Our aim is to find the biaxial strain in the (001) plane at which YIr2 (cubic Laves) has a density of 14.88 g/cm³, within 0.01 g/cm³. To this end we carry out a series of PBEsol calculations in Quantum ESPRESSO 7.5. The only settings at which we can run the calculation are -1, -0.5, 0, +0.5 and +1 %.

At 0 %, the first calculation gives a value of 14.95 g/cm³. We know that stretching a crystal usually lowers its density. With the current value too high, this points us toward +1 %, and the run there gives 14.81 g/cm³. Fitting a straight line to the last two points, we expect the target at about +0.50 %, so the next run is at +0.5 %, the nearest available setting. It yields 14.88 g/cm³. The run at +0.5 % gives 14.88 g/cm³, which meets the target, so we stop here after three runs.